The aim was to find, among 10 point defects in crystals that contain scandium, a crystal with a defect formation energy of 2.065 eV within 0.300 eV. Calculations used PBE in the unnamed code, one candidate after another.

Earlier calculations provide the outward shift of the neighbours for all candidates. The table lists them.

```
candidate,crystal structure,defect,mean outward shift of neighbours (Å)
Sc3Al2InN6,P4mm,"Al-on-In antisite, cell of 48 atoms",-0.11
Sc3InN4,C2/m,"N vacancy (next to 6 Sc), cell of 31 atoms",0.09
YSc2Al3N6,Cm,"N vacancy (site 1 of 6), cell of 23 atoms",0.00
Y2Sc2InN5,C2/m,"N vacancy (next to 2 In, 1 Sc and 3 Y), cell of 29 atoms",0.05
ScNbPb2O6,Amm2,"Pb vacancy, cell of 29 atoms",0.26
GdScSi2,Amm2,"Si vacancy (site 2 of 2), cell of 27 atoms",-0.18
Sc3GaO6,R-3,"Sc vacancy (site 2 of 2), cell of 39 atoms",0.22
ScInO3,R32,"In vacancy, cell of 39 atoms",0.21
Sc2GaN3,P3m1,"Ga-on-Sc antisite (site 2 of 4), cell of 36 atoms",-0.10
Y2Sc3AlN6,C2/m,"Sc vacancy (site 2 of 2), cell of 35 atoms",0.15
```

We guided the choice by a trend seen in earlier results for point defects in crystals that contain scandium. Those with a larger outward shift of the neighbours mostly show a higher defect formation energy.

The first candidate is the N vacancy in Sc3InN4. Its defect formation energy is 3.639 eV.

To lower the result, we chose the N vacancy in Y2Sc2InN5, whose outward shift of the neighbours is smaller (0.05 Å). This gives 2.168 eV.

The result lies within the tolerance. This crystal is the one sought for a target of 2.065 eV, found after two runs.